# Screening crystals that contain phosphorus for a target band gap

The aim here is to find which of 11 crystals that contain phosphorus has a band gap of 0.429 eV within 0.050 eV, calculating the band gap with PBE in FLEUR for one candidate at a time. The crystal structures used here had been relaxed beforehand with r2SCAN. The mean atomic mass, already known for each candidate, is listed in the following table.

```
candidate  structure  mean atomic mass (u)
InP          WC type                  72.9
GaB2PN2         P3m1                  25.1
Hg3Sb2P4       P-43m                 107.7
VP          P6_3/mmc                  41.0
Zn3P2          Pn-3m                  51.6
K2PbPBr         Cmmm                  79.3
Sc2BeP2S       P-6m2                  32.2
GaAlP2         P-4m2                  39.7
AlIn2AsP2       P3m1                  65.6
AlB2PN2        I-4m2                  17.9
B2PN           P-4m2                  16.7
```

Since earlier results for crystals that contain phosphorus mostly pair a higher mean atomic mass with a smaller band gap, candidates were chosen with this in mind.

1. The search begins with B2PN, which gives a band gap of 0.506 eV.
2. Since the result lies above the target, the next candidate has a higher mean atomic mass. It is GaB2PN2, at 25.1 u, and it gives 0.795 eV.
3. The value for GaB2PN2 runs counter to the rule of thumb and moves away from the target, so the mean atomic mass alone does not settle the matter, and the search continues. Since the result lies above the target, the next candidate has a higher mean atomic mass. It is VP, at 41.0 u, and it gives 0.000 eV.
4. A linear estimate based on the last two results suggests a mean atomic mass of about 32.4 u. The nearest remaining candidate is Sc2BeP2S, at 32.2 u, with a result of 0.430 eV.

This is the crystal that was sought, and the search ends here.